## Finding the pressure that gives GePb2C2 (R3m) a chosen lattice parameter a

In this search, the setting that changes is the pressure, and the goal is a lattice parameter a of 3.8529 Å for GePb2C2 (R3m), within 0.0060 Å. All runs use rVV10 in the unnamed plane-wave code. Only the following settings can be computed: 0, 1.5, 3 and 6 GPa.

We begin at 0 GPa, which gives 3.8926 Å.

The value so far is too high. Since pressure usually shortens the lattice parameters, the next setting to try is 1.5 GPa, on the side this points to. It gives 3.8524 Å.

This is close enough to the target of 3.8529 Å, so the search stops after two runs.